Screening crystals with the fluorite structure by elastic constant C12

Among 12 crystals with the fluorite structure, we look for one with an elastic constant C12 of 69.0 GPa within 4.0 GPa, calculating the elastic constant C12 with LDA in VASP 6.6.1 for one candidate at a time.

The following table shows the volume per atom of each candidate, taken from earlier calculations.

| candidate | volume per atom (Å³) |
|---|---|
| HgSn2 | 27.40 |
| GaSn2 | 25.51 |
| TiO2 | 8.89 |
| SnO2 | 10.72 |
| LaH2 | 14.32 |
| CaCl2 | 23.18 |
| SrCl2 | 26.35 |
| YH2 | 11.15 |
| BaH2 | 19.69 |
| HfO2 | 10.32 |
| CoSi2 | 12.31 |
| BaCl2 | 30.66 |

Earlier results establish a rule that holds for crystals with the fluorite structure: as the volume per atom rises, the elastic constant C12 mostly falls. This rule steers the search.

We begin with BaCl2, which gives 27.1 GPa. The value falls short of the target, so we move to CaCl2, whose volume per atom of 23.18 Å³ is smaller. It gives 22.1 GPa. Contrary to the rule of thumb, CaCl2 takes the result further from the target, which shows that the volume per atom is not all that counts. To bring the result up, we take a crystal with a smaller volume per atom, namely LaH2 at 14.32 Å³. Its result is 57.9 GPa. From a linear estimate through the last two results, the target lies at a volume per atom of about 11.57 Å³. The closest remaining crystal, YH2 (11.15 Å³), gives 69.3 GPa. The result matches the target within the tolerance, which identifies this crystal as the one sought.